For Zn3HgTe2Se2 (P3m1), at which biaxial strain in the (0001) plane does the in-plane stress come to 1.06 GPa within 0.30 GPa? This is settled by PBE calculations in Quantum ESPRESSO. Only -3, -1.5, +1.5 and +3 % are on offer as run settings.

The first run, at −3 %, gives −2.78 GPa.
Because more stretching needs more tensile stress, and the current value is too low, −1.5 % is the setting to try next. It gives −1.33 GPa.
Drawing a straight line through the last two points puts the target near +1.0 %. We run the nearest available setting, +1.5 %, and get 1.20 GPa.
This meets the target of 1.06 GPa to within the tolerance, and the search ends.